This search covers 11 crystals of four elements. It seeks a Young's modulus of 37 GPa (tolerance 7 GPa) and calculates it with SevenNet-0 in SevenNet 0.13.0 for one candidate at a time. The mean nearest-neighbour distance of each candidate, known from earlier calculations:

| candidate | structure | mean nearest-neighbour distance (Å) |
|---|---|---|
| SiGe2SnO8 | P2/m | 1.88 |
| Sr2SnPbO6 | P4mm | 2.21 |
| Na2Li2TeSe | R3m | 2.86 |
| AlGa3InP5 | Imm2 | 2.40 |
| MnFe2Co2Ni7 | Amm2 | 2.45 |
| Sc2Al3In2N7 | R3m | 2.17 |
| MgZn5Cd2Te8 | P3m1 | 2.72 |
| Nb4BTe2C | P-3m1 | 2.44 |
| MgTi2Se2S2 | C2/m | 2.54 |
| Cd5HgSe2S4 | P3m1 | 2.59 |
| Ga4SbAsP2 | P-42m | 2.44 |

Guide for crystals of four elements, from earlier results: a larger mean nearest-neighbour distance mostly comes with a lower Young's modulus.

The first candidate is Sc2Al3In2N7. Its Young's modulus comes out at 214 GPa. Above the target. A larger mean nearest-neighbour distance is tried with Na2Li2TeSe (2.86 Å), which gives 23 GPa. A straight line through the last two results puts the target at a mean nearest-neighbour distance of about 2.81 Å. Of those left, MgZn5Cd2Te8 comes nearest (2.72 Å) and gives 35 GPa. With this result the search is complete: this crystal meets 37 GPa.